## Finding the share of Sn replaced by Ge that gives MgMn6Sn6 (P6/mmm) a chosen net spin moment per atom

This section looks for the share of Sn replaced by Ge that gives MgMn6Sn6 (P6/mmm) a net spin moment per atom of 1.238 μB, allowing a tolerance of 0.030 μB. The calculations were carried out with r2SCAN in VASP. It should be said that runs could only be carried out at 0, 16.7, 50, 83.3 and 100 %, and no intermediate settings were considered.

The first run, at 83.3 %, gives 1.140 μB.

The result is too low, and a second point is needed to know which way to go. At 16.7 % the value is 1.543 μB.

The target lies between the results at 16.7 % and 83.3 %, so the next run was at 50 %, between the two. It gives 1.228 μB.

This lies close enough to the target of 1.238 μB, and the search was therefore stopped after three runs.